**Al2Pt (antifluorite): the biaxial strain in the (110) plane at which a target Fermi velocity is reached**

The question is at which biaxial strain in the (110) plane the Fermi velocity of Al2Pt (antifluorite) reaches 9.835 ×10⁵ m/s, within 0.020 ×10⁵ m/s. It is answered by PBEsol calculations in GPAW. No settings other than 0, +1.5, +3 and +4.5 % are accessible for the runs.

At 0 %, a value of 9.965 ×10⁵ m/s is found in the first run. Too high a value was returned by the first run, made at an extreme setting. This left settings on a single side, of which +1.5 % was taken next. It gave 9.840 ×10⁵ m/s. With this, the target of 9.835 ×10⁵ m/s is met within the tolerance, and the search is ended.